**Adjusting the biaxial strain in the (100) plane to reach a target mean nearest-neighbour distance in WMoSe4 (Pmma)**

The question was at which biaxial strain in the (100) plane the mean nearest-neighbour distance of WMoSe4 (Pmma) comes to 2.5492 Å, within 0.0010 Å. I answered it by calculations with GFN1-xTB in tblite. Only the settings -2, -1, 0, +1 and +2 % can be run, and no values in between.

The calculation at +1 %, the first of the series, gave 2.5415 Å.

It is known that stretching a crystal usually moves its atoms apart. As the value was too low, the next run used +2 %, and the result was 2.5487 Å.

As this is within the tolerance, no further runs were needed. The search took two runs in total.